Screening crystals of space group I-42m that contain nitrogen for a target volume per atom

The task is to find, among 11 crystals of space group I-42m that contain nitrogen, a crystal whose volume per atom is 11.455 Å³ to within 0.200 Å³. The volume per atom is computed with PET-MAD-S 1.6 in UPET, one crystal after another. For each candidate we already have the mean atomic mass, which is shown here.

```
candidate   mean atomic mass (u)
ScAlIn2N4                   44.7
Ga3InN4                     47.5
AlIn2BN4                    40.4
AlIn2AsN4                   48.4
Al2GaAsN4                   31.8
YAlIn2N4                    50.2
Al2GaInN4                   36.8
CsKY2Cd2N4                  63.1
Ga4AsPN2                    51.6
Al2GaBN4                    23.8
AlGaIn2N4                   47.8
```

Among crystals of space group I-42m that contain nitrogen, a higher mean atomic mass has so far mostly gone with a larger volume per atom. This guides the choice of the next candidate.

Our first candidate, Ga4AsPN2, gives 15.968 Å³. The value exceeds the target. Next is AlIn2BN4, with a lower mean atomic mass, namely 40.4 u. The calculation gives 11.289 Å³. We have found the crystal we were looking for, after two runs.